**Finding the shear strain between [110] and [001] that gives GaAs (zinc blende) a chosen mean nearest-neighbour distance**

Our target is a mean nearest-neighbour distance of 2.447 Å for GaAs (zinc blende), within 0.001 Å. We vary the shear strain between [110] and [001] and calculate each setting with PBEsol in VASP. We restrict the search to 0, +0.75, +1.5 and +2.25 %, since these are the only settings at which a run is possible.

We start with 0 % and obtain 2.451 Å. Our first choice is the setting at one end of the range, and the result is too high. Only one side is left to search. We continue with +0.75 %, which gives 2.447 Å. This result meets the target within the tolerance, and the search ends.